Finding a crystal with a chosen maximum atomic spin moment among films with (010) faces

Target: maximum atomic spin moment of 1.97 μB ± 0.08 μB among 9 films with (010) faces. Candidates are calculated one by one with PBE in the unnamed plane-wave code. Each candidate's mean nearest-neighbour distance is already known from earlier calculations, as listed below.

```
candidate       crystal structure                    film  mean nearest-neighbour distance (Å)
Zr2Ti2VN5(010)               Immm                   8.8 Å                                 2.11
Fe3Co2B5(010)                   –  7 Å, Co at the surface                                 1.92
Fe3CoNiPd(010)               Amm2                   5.6 Å                                 2.49
TiRuO4(010)                  Cmmm                  10.0 Å                                 1.92
Fe3Ni2(010)                  Fmmm                   5.7 Å                                 2.43
TiV3O8(010)                  Immm                   9.7 Å                                 1.85
TiVO4(010)                 Pmn2_1                  11.1 Å                                 1.85
Fe3Co(010)                   Cmmm                   8.1 Å                                 2.43
Co5NiRu(010)                   Cm                   3.8 Å                                 2.35
```

The choice of candidates follows a trend seen earlier for films with (010) faces. Those with a larger mean nearest-neighbour distance mostly have a larger maximum atomic spin moment.

The search starts at Fe3Ni2(010), which gives a maximum atomic spin moment of 2.87 μB. To bring the value down, Zr2Ti2VN5(010) is chosen for its smaller mean nearest-neighbour distance (2.11 Å). Result: 1.22 μB. To bring the value up, Co5NiRu(010) is chosen for its larger mean nearest-neighbour distance (2.35 Å). Result: 1.96 μB. The result is close enough to 1.97 μB, and the search ends with this crystal.